I want to find the pressure at which the density of GeO2 (P6_222) reaches 3.644 g/cm³, within 0.030 g/cm³, using optB88-vdW calculations in CP2K. Runs are possible at 0, 4, 8 and 12 GPa and at no other setting.

The first run, at 0 GPa, gives 3.483 g/cm³. So far the result is too low. I know that pressure raises the density, so the next setting to try was 4 GPa. It gave 3.649 g/cm³. Good enough: the result is within tolerance, and I made two runs in total. I estimate by interpolation that exactly 3.644 g/cm³ lies at about 3.88 GPa.